Which of these 11 crystals that contain rhodium has a volume per atom of 12.8 Å³, give or take 0.3 Å³? We go through them one by one, computing the volume per atom with LDA in GPAW 26.7.0. The table below gives the mean atomic mass, which we already have for each candidate.

| candidate | structure | mean atomic mass (u) |
|---|---|---|
| RhPb | P6/mmm | 155.06 |
| YRh3B | Pm-3m | 81.69 |
| V3Rh | Pm-3n | 63.93 |
| Al3RhN | Pm-3m | 39.57 |
| AlCu3Rh2O6 | C2/m | 43.29 |
| SrRh2 | cubic Laves | 97.81 |
| LaRh3Si2 | P6/mmm | 83.97 |
| ScRhTe | half-Heusler | 91.82 |
| Al4CuRh | I422 | 45.73 |
| FeRh | CsCl type | 79.38 |
| AlAgRhRu | F-43m | 84.71 |

Among earlier results for crystals that contain rhodium, those with a higher mean atomic mass mostly have a larger volume per atom, so that is what guides the choice here. Beginning with LaRh3Si2, we get a volume per atom of 16.1 Å³. The value lies above the target. A crystal with a lower mean atomic mass should help, so AlCu3Rh2O6 (43.29 u) is next, giving 10.7 Å³. Drawing a straight line through the last two points, the target should sit near a mean atomic mass of 59.11 u. The closest remaining candidate is V3Rh, at 63.93 u, which gives 12.8 Å³. With that result, close to 12.8 Å³, this crystal is the one the search was looking for.